# Tuning the mean nearest-neighbour distance of TiNbMoSi6 (P2) by biaxial strain in the (001) plane

For TiNbMoSi6 (P2), I need the biaxial strain in the (001) plane that brings the mean nearest-neighbour distance to 2.59 Å, within 0.01 Å. The runs use WC in SIESTA 5.4.2. I can only run the calculation at -1.2, 0, +1.2 and +2.4 %.

I begin with 0 % and get 2.54 Å.

So far the result is too low. I know that stretching a crystal usually moves its atoms apart. That points to +1.2 %, and there I got 2.56 Å.

A straight line through the last two runs reaches the target at about +3.0 %. The nearest setting available is +2.4 %, which gives 2.59 Å.

This result is within the tolerance, so no further runs are needed.